# Biaxial strain in the (001) plane needed for a chosen minimum direct gap in SnSiO4 (Cmmm)

At which biaxial strain in the (001) plane does the minimum direct gap of SnSiO4 (Cmmm) reach 4.605 eV, within 0.020 eV? We answer this with GLLB-SC calculations in GPAW. Before the calculations, the structures were relaxed with PBEsol. Calculations exist for -0.5, 0, +0.5 and +1 % and for no other settings.

First run: 0 %, giving 4.489 eV.
The result is below the target. A single run cannot tell the direction, so the next one is at −0.5 %. It gives 4.595 eV.
That is close enough to 4.605 eV. The search stops after two runs.